### Finding the biaxial strain in the (001) plane that gives NbCd (Pmma) a chosen Fermi velocity

Using VASP 6.6.1 with r2SCAN, runs at several values of the biaxial strain in the (001) plane are made until the Fermi velocity of NbCd (Pmma) is within 0.006 ×10⁵ m/s of 4.065 ×10⁵ m/s. Runs are available only at the following settings: -0.5, 0, +0.5 and +1 %.

A first run at 0 % yields 4.104 ×10⁵ m/s.

Since the result lies above the target and one run says nothing about the trend, a second run is made at +1 %. It yields 4.016 ×10⁵ m/s.

A linear estimate from the last two runs points to about +0.44 %. The run is made at +0.5 %, the nearest available setting, and yields 4.062 ×10⁵ m/s.

That is within the tolerance of the target, so the search ends after three runs in total.